The lattice parameter c of In2AsP (P-4m2) depends on the pressure. We look for the pressure at which it equals 6.10 Å, within 0.01 Å. All runs use SevenNet-l3i5 in SevenNet 0.13.0. Only the settings 0, 1, 2 and 4 GPa are available for the calculations.

At 1 GPa, the calculation gives 6.06 Å. The value so far is too low. We know that pressure usually shortens the lattice parameters. This tells us which side to search. The next setting is 0 GPa, and it gives 6.09 Å. This is within the tolerance. The search ends here.